For Ti2Ta2NbC5 (C2/m), I searched for the biaxial strain in the (100) plane that gives a volume per atom of 11.05 Å³ within 0.01 Å³, using calculations with SevenNet-0 in SevenNet 0.13.0. My calculations are limited to the settings 0, +0.75, +1.5 and +2.25 %.

I started at 0 % and got 10.87 Å³. The value so far was too low. Since stretching a crystal usually gives it more volume, I moved to +0.75 %, which gave 10.96 Å³. A straight line through the last two runs reaches the target at about +1.50 %. The nearest setting I could use was +1.5 %, and it gave 11.05 Å³. Because this result is within the tolerance of the target, I did not need any further runs.